Among 16 crystals that contain phosphorus, which one has a maximum zone-centre phonon frequency without LO shift of 369 cm⁻¹? The tolerance is 10 cm⁻¹. Candidates are calculated one after another with PBE in VASP. The candidates and their mean nearest-neighbour distances, known from earlier calculations, are shown in the table below.

| candidate | structure | mean nearest-neighbour distance (Å) |
|---|---|---|
| Ta2AsP | P-6m2 | 2.5635 |
| Al3AsP2 | Pmm2 | 2.4013 |
| Ga4PN3 | P-43m | 2.0571 |
| AlSb2P3 | P-3m1 | 2.6883 |
| Al7As5P2 | R3m | 2.4374 |
| AlBP2 | P-4m2 | 2.1257 |
| SrHgPI | Pmm2 | 2.8610 |
| CaPd2P2 | I4/mmm | 2.4991 |
| BaSrMg4P4 | P-3m1 | 2.7451 |
| MgAgP | P-62m | 2.6351 |
| Al4As3P | R3m | 2.4425 |
| MgSiP2 | P3m1 | 2.2874 |
| Ga2PCl | Pmn2_1 | 2.3914 |
| Sr2P2CCl2 | C2/m | 2.3791 |
| Al2Ga2AsP3 | Amm2 | 2.3939 |
| BeAgP | P4/nmm | 2.3465 |

Within crystals that contain phosphorus, the mean nearest-neighbour distances and maximum zone-centre phonon frequencies without LO shift from earlier results mostly move in opposite directions. A larger mean nearest-neighbour distance thus points to a lower maximum zone-centre phonon frequency without LO shift. This guides which candidate is tried next. The search begins with Al4As3P, which gives a maximum zone-centre phonon frequency without LO shift of 424 cm⁻¹. Too high, so we move to a larger mean nearest-neighbour distance. The candidate is CaPd2P2, at 2.4991 Å. The calculation yields 430 cm⁻¹. Contrary to expectation, CaPd2P2 moved the result away from the target. The mean nearest-neighbour distance is only a rough guide. To bring the result down, we pick a crystal with a larger mean nearest-neighbour distance, namely MgAgP (2.6351 Å), and obtain 287 cm⁻¹. The target is estimated at a mean nearest-neighbour distance of about 2.5571 Å by a straight line through the last two points, and Ta2AsP, with 2.5635 Å, is the closest remaining choice. It gives 366 cm⁻¹. This is the crystal that was looked for. No further candidates need to be checked.